To find the pressure that gives NbRu (P4/mmm) a mean nearest-neighbour distance of 2.7056 Å (within 0.0030 Å), I ran a series of PBEsol calculations in GPAW 26.7.0. Of all the settings one might want, only 0, 5, 10, 15 and 20 GPa can actually be computed.

I started at 0 GPa, which gives 2.7235 Å. Here it helps to recall that pressure usually brings the atoms closer together. The value is currently too high, so the next run uses 5 GPa and gives 2.7065 Å. That is within tolerance of the target, so the search stops here.